# Setting the biaxial strain in the (10-10) plane so that SiO2 (P6_222) has the required mean nearest-neighbour distance

We seek the biaxial strain in the (10-10) plane at which SiO2 (P6_222) has a mean nearest-neighbour distance of 1.5971 Å (tolerance 0.0009 Å). The mean nearest-neighbour distance is calculated with BKS, using LAMMPS. Only -2, -1, 0, +1 and +2 % may be used as settings for the runs.

A first calculation at −2 % yields 1.5916 Å. The value so far is too low. Since stretching a crystal usually moves its atoms apart, the next setting to try is 0 %, which gives 1.5999 Å. A straight line through the last two runs reaches the target at about −0.7 %. The nearest available setting is −1 %, which gives 1.5956 Å. Between the neighbouring settings −1 % and 0 % the result passes 1.5971 Å, but neither comes within the tolerance. The best available is −1 %, giving 1.5956 Å. Drawing a straight line between the two results, the target would be reached at about −0.7 %.